The aim is to find the share of Cs replaced by Rb at which CsAu (CsCl type) has a density of 6.969 g/cm³, to within 0.007 g/cm³. Runs are made with PET-MAD-S 1.6 in UPET. The available settings are 0, 25, 50, 75 and 100 %. Runs at other values are not possible.

At 25 % the result is 7.045 g/cm³.

This is too high, and one run does not show which way to go, so a second run is made at 75 %. It gives 6.973 g/cm³. That is within tolerance: 75 % gives 6.973 g/cm³, after two runs in all.